**KSnI3 (cubic perovskite): finding the pressure that gives the wanted change in volume per atom**

We look for the pressure at which the change in volume per atom of KSnI3 (cubic perovskite) reaches −14.716 %, within 0.700 %, and answer this with PBEsol calculations in VASP 6.6.1. At present the workflow accepts just the settings 2, 4, 6 and 8 GPa.

We start at 6 GPa and get −19.128 %. We are below the target, but one result cannot show the direction. A second run at 2 GPa gives −9.087 %. The last two runs define a straight line that meets the target at roughly 4.2 GPa. We take 4 GPa, the nearest available setting, and obtain −14.843 %. That meets the tolerance, and the search for −14.716 % ends here.